### Search over biaxial strain in the (001) plane for a prescribed volume per atom of ZrTiSi2Ge2 (C2)

This section describes a search for the biaxial strain in the (001) plane at which the calculated volume per atom of ZrTiSi2Ge2 (C2) equals 16.998 Å³ within 0.040 Å³. All runs used r2SCAN as implemented in VASP. Runs are available at 0, +1, +2 and +3 % and at no other settings.

The initial setting of 0 % results in 16.194 Å³. The value obtained so far is too low. Since stretching a crystal usually gives it more volume, the next run was made at +1 %, which gives 16.459 Å³. A straight line through the last two runs reaches the target at about +3.0 %. The nearest available setting is +3 %, which gives 16.988 Å³. This meets the target within the tolerance, and the search is therefore complete.

The table below lists all the calculations described above in the order in which they were carried out.

```
strain (%),volume per atom (Å³)
0,16.194
1,16.459
3,16.988
```